The volume per atom of Si7SnC8 (Cm) is to reach 10.82 Å³, within 0.03 Å³, by a suitable choice of pressure. Calculations with PET-OMat-S+D3(BJ) in UPET 0.3.1 find it. The available settings are limited to 0, 3, 6 and 9 GPa.

A first run at 0 GPa yields 10.92 Å³. With the value too high and given that pressure lowers the volume per atom, the search moves to 6 GPa. Result: 10.61 Å³. A linear estimate gives about 1.9 GPa. The nearest setting that can be run is 3 GPa. It gives 10.76 Å³. No setting meets the tolerance. The target 10.82 Å³ lies between the results for the neighbours 0 GPa and 3 GPa, but neither is close enough. The nearer is 3 GPa, with 10.76 Å³, and a straight line between the two reaches 10.82 Å³ at about 1.9 GPa.